Finding the biaxial strain in the (0001) plane that gives Cd2TeS (P3m1) a desired maximum zone-centre phonon frequency without LO shift

This section seeks the biaxial strain in the (0001) plane at which Cd2TeS (P3m1) attains a maximum zone-centre phonon frequency without LO shift of 339.90 cm⁻¹, to within 0.50 cm⁻¹, using Stillinger-Weber as implemented in LAMMPS 22 Jul 2025. Calculations are available only at -0.75, 0, +0.75 and +1.5 %, so the answer can be given only in terms of these settings.

The first setting tried is 0 %, which gives 347.47 cm⁻¹. With the value too high and only one point available, it is unclear which way the setting should move, so a further run is made at +0.75 %, where the result is 343.88 cm⁻¹. A straight line through the last two runs reaches the target at about +1.58 %. The nearest available setting is +1.5 %, which gives 340.18 cm⁻¹. Since this agrees with the target of 339.90 cm⁻¹ within the tolerance, no further runs are needed.